# Cu3Au5Sn8 (C2/m): setting the in-plane stress by means of biaxial strain in the (001) plane

This section describes a search for the biaxial strain in the (001) plane that brings the in-plane stress of Cu3Au5Sn8 (C2/m) to 1.207 GPa, within 0.200 GPa. All runs use r2SCAN in the unnamed plane-wave code. The set of admissible settings is restricted to -1.5, -0.75, +0.75 and +1.5 %.

A first calculation is carried out at +0.75 %. It gives 0.911 GPa. At this stage the result is too low. It is known that more stretching needs more tensile stress. The search therefore moves to +1.5 %, where the calculated value is 1.678 GPa. Since +0.75 % and +1.5 % are neighbours and their results fall on either side of 1.207 GPa without meeting the tolerance, no further setting remains to be tried. Of the two, +0.75 % comes closest, with 0.911 GPa. Interpolating linearly gives an estimate of about +1.04 %.